Target: a volume per atom of 9.4 Å³, within 0.7 Å³, among 13 crystals of space group C2/c. Each candidate is calculated in turn with r2SCAN in the unnamed code. Listed below is the mean atomic mass of each candidate, known in advance.

| candidate | mean atomic mass (u) |
|---|---|
| AuSb4 | 136.80 |
| Ge2SnO6 | 40.00 |
| Sr3Si2As4 | 68.75 |
| Mg3Al2N4 | 20.32 |
| NaMgAlS3 | 28.41 |
| LiZn2O3 | 30.95 |
| NaMgGaO3 | 27.50 |
| NaBiO2 | 65.99 |
| InAuS3 | 81.59 |
| ScGaInN3 | 45.25 |
| BaSe2 | 98.42 |
| SrCoGe2O6 | 38.78 |
| MgH2SO5 | 15.38 |

Among crystals of space group C2/c, a higher mean atomic mass has mostly gone with a larger volume per atom in earlier results, and the search uses this as a guide.

A first calculation for InAuS3 returns 22.2 Å³.

Too high. Moving to a lower mean atomic mass, the next candidate is NaMgGaO3 (27.50 u), which gives 11.6 Å³.

On a linear estimate, the target corresponds to a mean atomic mass of about 16.27 u. Running MgH2SO5, the closest remaining candidate at 15.38 u, gives 9.9 Å³.

That matches the target of 9.4 Å³, and the search ends after three runs.